Question: at which strain along [001] under uniaxial stress does the density of Sr2CuBr2O2 (I4/mmm) reach 5.260 g/cm³, within 0.004 g/cm³? Calculations with PBE+D3(BJ) in Quantum ESPRESSO are used to find out. We can set up runs at 0, +0.75, +1.5 and +2.25 % and at no other setting.

First run at 0 %: 5.286 g/cm³.

Current value too high. As stretching a crystal usually lowers its density, +1.5 % is the setting to try now. It gives 5.232 g/cm³.

On a linear estimate the target lies at about +0.72 %. The closest setting that can be run is +0.75 %: 5.258 g/cm³.

That is within the tolerance of the target, so the search stops here.